The task is to find the biaxial strain in the (001) plane at which Ge2N2O (Cmc2_1) has a minimum direct gap of 2.467 eV, to within 0.020 eV. The minimum direct gap is calculated with PW91 in SIESTA. These calculations use structures that had already been relaxed with PBE. Runs are possible at 0, +0.5, +1 and +1.5 % and at no other setting.

The search begins with a run at 0 %, which gives 2.620 eV.

Next comes +0.5 %, which gives 2.522 eV. It is chosen because the first run, made at the extreme setting, gave a value that was too high, so only settings on the opposite side are left to try.

From a straight line through the two latest points, the target should be near +0.78 %. At +1 %, the nearest possible setting, we get 2.435 eV.

The settings +0.5 % and +1 % are neighbours, and the target of 2.467 eV lies between their results, but neither result is within the tolerance. The closer of the two is +1 %, with 2.435 eV. A straight line between the two results reaches the target at about +0.82 %.